Adjustment of strain along [001] under uniaxial stress to reach the required uniaxial stress of ZrTi3O8 (C222)

Objective: find the strain along [001] under uniaxial stress at which the uniaxial stress of ZrTi3O8 (C222) reaches −6.454 GPa, within 0.700 GPa. Method: rigid-ion Morse calculations in LAMMPS. Calculations can be carried out for -3, -1.5, +1.5 and +3 % only, and at no other setting.

Starting at +3 %, the calculation gives 6.418 GPa. Status: too high. Because more stretching needs more tensile stress, the search moves to −1.5 %, which yields −3.348 GPa. By a linear estimate, the target lies at about −2.9 %. Running at the nearest available setting, −3 %, gives −6.694 GPa. The target of −6.454 GPa is met within tolerance, and the search stops here.

Runs described above, in the order in which they were made:

| strain (%) | uniaxial stress (GPa) |
|---|---|
| 3 | 6.418 |
| −1.5 | −3.348 |
| −3 | −6.694 |